To find the share of Se replaced by S that brings the volume per atom of ZnSe (zinc blende) to 20.06 Å³ (within 0.20 Å³), I ran a series of PBE calculations in VASP. Keep in mind that I can only compute at 0, 33.3, 66.7 and 100 %.

My first run was at 0 %, which gives 23.61 Å³. With the first run placed at one end of the range of settings and its result too high, all remaining candidates lie on a single side. Among them, 33.3 % comes next, and it gives 22.41 Å³. Fitting a straight line to the last two points puts the target near 99 %, so I ran the closest available setting, 100 %, and got 20.18 Å³. That falls inside the tolerance, and the search took three runs in total.